Matching a desired density across crystals of space group P3m1

We sought which of 16 crystals of space group P3m1 has a density of 7.93 g/cm³, within 0.20 g/cm³, calculating the density one candidate at a time with PBE+D3(BJ) in the unnamed plane-wave code. The previously known mean atomic masses of the candidates are collected in the following table.

| candidate | mean atomic mass (u) |
|---|---|
| ZnCdBrCl3 | 60.7 |
| Hf2Se3S | 104.3 |
| TaWSe3S | 105.6 |
| ScInSe3 | 79.3 |
| V2Te2SeS | 78.0 |
| W3MoSe6S2 | 98.8 |
| Ti2Te3Se | 92.9 |
| InAuBr4 | 105.2 |
| ReSnSeS3 | 80.0 |
| InCuBr4 | 83.0 |
| Hf4PtSe8S2 | 107.0 |
| HfWSe2S2 | 97.4 |
| InAgBr4 | 90.4 |
| Ga2TeSe | 86.5 |
| Ta2W2Se5S3 | 101.7 |
| ScInCS | 51.0 |

The choice among the candidates is guided by earlier results for crystals of space group P3m1, in which a higher mean atomic mass mostly came with a higher density.

1. The first candidate is ZnCdBrCl3, with a calculated density of 4.17 g/cm³.
2. Since the result falls short of the target, we moved to a higher mean atomic mass and calculated W3MoSe6S2 (98.8 u), obtaining 8.56 g/cm³.
3. A linear estimate from the last two results places the target near a mean atomic mass of 93.3 u. The closest remaining candidate is Ti2Te3Se, with 92.9 u. It gives 6.21 g/cm³.
4. On a linear estimate, the target should be met at a mean atomic mass near 97.2 u. HfWSe2S2, with a mean atomic mass of 97.4 u, is the nearest of the remaining crystals and gives 7.88 g/cm³.

This crystal is therefore the one that was looked for, and the search ends after four runs.